The question was which of 10 crystals of two elements would reach a volume per atom of 21.4 Å³, to within 0.5 Å³. To answer it, the volume per atom was calculated for one candidate after another with AM05, using VASP. The table below gives the mean atomic mass of every candidate, which was known before the search.

| candidate | structure | mean atomic mass (u) |
|---|---|---|
| BN | wurtzite | 12 |
| PdSi | P2_13 | 67 |
| SiC | Pm | 20 |
| In2Cu | P4/mmm | 98 |
| Ti5Ru3 | P4/mmm | 68 |
| CdP2 | Pna2_1 | 58 |
| CO2 | P6_222 | 15 |
| HfC | rock salt | 95 |
| In2Pt | antifluorite | 142 |
| SiGe | I-4m2 | 50 |

Among crystals of two elements, a higher mean atomic mass had mostly come with a larger volume per atom in earlier results, so this trend was followed when picking candidates. The first candidate was Ti5Ru3, with a calculated volume per atom of 14.5 Å³. To bring the value up, a candidate with a higher mean atomic mass was needed. The choice was In2Cu, at 98 u, and its result was 20.8 Å³. The value was too low. The next candidate therefore had a higher mean atomic mass: In2Pt, with 142 u, which gave 21.5 Å³. This matched the target of 21.4 Å³, and the search was stopped.